In this exercise, the band gap of 10 crystals of space group Cm is calculated one candidate at a time, using evGW0@r2SCAN in VASP 6.6.1, until one comes within 0.100 eV of 3.459 eV. The crystal structures had been relaxed with HSE06 before these calculations were carried out.

The following table gives the known mean atomic mass for each candidate.

```json
[
  {"candidate": "Sc3Al4GaN8", "mean atomic mass (u)": 27},
  {"candidate": "B2SbAs", "mean atomic mass (u)": 55},
  {"candidate": "Mg2ZnCdTe4", "mean atomic mass (u)": 92},
  {"candidate": "Al4Sb2AsP", "mean atomic mass (u)": 57},
  {"candidate": "Ge2Bi2Te5", "mean atomic mass (u)": 133},
  {"candidate": "Ge2Bi2S5", "mean atomic mass (u)": 80},
  {"candidate": "SiGe2Sn3N8", "mean atomic mass (u)": 46},
  {"candidate": "Mg4Te3S", "mean atomic mass (u)": 64},
  {"candidate": "Ge2Bi2Se5", "mean atomic mass (u)": 106},
  {"candidate": "Si2GeSn3N8", "mean atomic mass (u)": 43}
]
```

In earlier results for crystals of space group Cm, crystals with a higher mean atomic mass have usually had a smaller band gap. The search makes use of this trend. For Mg2ZnCdTe4, the first candidate, the calculated band gap is 2.802 eV. Since the value is too low, we try Mg4Te3S, whose mean atomic mass is lower at 64 u. The result is 3.404 eV. This is the crystal we were looking for, so the search stops here.